# Tuning the volume per atom of NaYC2O6 (C2) through the strain along [100] under uniaxial stress

For NaYC2O6 (C2), the strain along [100] under uniaxial stress is varied until the volume per atom reaches 12.45 Å³ within 0.01 Å³. Each run is a MACE-MPA-0 calculation in MACE 0.3.16. At present, the runs are limited to -1.6, -0.8, 0, +0.8 and +1.6 %.

A first calculation at 0 % yields 12.51 Å³.

So far the result is too high, and stretching a crystal usually gives it more volume. This points to -0.8 % as the next setting. It gives 12.45 Å³. That result is close enough to 12.45 Å³, and the search stops after two runs.